Using GPAW with PBEsol, we calculate the work function of 13 films that contain germanium, one at a time, looking for a value of 4.453 eV within 0.040 eV. From previous calculations we already know the mean nearest-neighbour distance of each candidate. These values are collected in the following table.

| candidate | crystal structure | film | mean nearest-neighbour distance (Å) |
|---|---|---|---|
| Si4Ge2SnC3(11-20) | P3m1 | 5.2 Å | 1.9796 |
| NiPdSiGe(010) | P2_1/m | 3.4 Å | 2.2313 |
| ZrGe2(010) | Cmcm | 14.9 Å | 2.6967 |
| Ni2SiGe(010) | Pmc2_1 | 16.9 Å | 2.2858 |
| Ru2SiGe(010) | Pmn2_1 | 11.7 Å | 2.4413 |
| CaGe2(10-10) | P6_3mc | 10.4 Å | 2.6442 |
| TiNbSi3Ge(100) | C2 | 6.3 Å | 2.5635 |
| Pt4Si2GePb(001) | – | 7 Å, Pb at the surface | 2.4424 |
| CaMn2Ge2(100) | I4/mmm | 3.9 Å | 2.5171 |
| CoMoGe2(100) | P2_1 | 14.5 Å | 2.4210 |
| WSiGe(010) | Cm | 9.2 Å | 2.5471 |
| ScAgGe(10-10) | P-62m | 13.8 Å | 2.6647 |
| CoRuSiGe(110) | P4mm | 4.4 Å | 2.3440 |

Among films that contain germanium, a larger mean nearest-neighbour distance has mostly gone with a smaller work function in earlier results. This helps us decide which candidate to try.

First, TiNbSi3Ge(100) is calculated, giving a work function of 4.353 eV.

The value lies below the target, and the next choice is therefore CaMn2Ge2(100), with a smaller mean nearest-neighbour distance of 2.5171 Å. Its result is 4.000 eV.

Contrary to the rule of thumb, CaMn2Ge2(100) takes us further from the target. Clearly the mean nearest-neighbour distance does not decide everything, but we carry on. Since the value is too low, we try Ni2SiGe(010), whose mean nearest-neighbour distance is smaller at 2.2858 Å. The result is 4.473 eV.

This is the crystal we were looking for, so the search stops here.